To find which of 16 crystals of space group I-4 has a band gap of 0.83 eV within 0.05 eV, I calculated the candidates one by one using CP2K 2026.2 at the PBE+D3(BJ) level. I list below the formation energy of the candidates, as known from earlier calculations.

```
candidate,formation energy (eV/atom)
CdCu2SiSe4,-0.31
GeSnSe4,-0.23
In2CdSe4,-0.55
CdAg2SiSe4,-0.30
Li2GePbTe4,-0.34
ZnAg2GeS4,-0.48
GaCu2BSe4,-0.27
In4SbAs2P,-0.14
Ag2HgGeS4,-0.30
Ag2SnPbSe4,-0.18
Li2CdSiSe4,-0.81
CdAu2SiSe4,-0.17
MgAg2GeS4,-0.60
AlGaIn2Sb4,-0.08
MgCdGe2As4,-0.13
Li2GePbSe4,-0.62
```

In earlier results for crystals of space group I-4, those with a higher formation energy mostly had a smaller band gap. I relied on this when choosing the next candidate.

A first calculation for MgCdGe2As4 gave 0.19 eV. This is too low, so I turned to a crystal with a lower formation energy: Li2GePbTe4, whose formation energy is -0.34 eV/atom. It gave 0.00 eV. With Li2GePbTe4, the value moved away from the target instead of toward it, so the formation energy cannot be the only factor. With the result too low, a lower formation energy was called for, and MgAg2GeS4 (-0.60 eV/atom) came next, giving 1.16 eV. A straight line through the last two results put the target at a formation energy of about -0.53 eV/atom. Of the remaining candidates, In2CdSe4 came nearest (-0.55 eV/atom) and gave 0.88 eV. Its value matches the target of 0.83 eV within the tolerance, so this is the crystal I was looking for.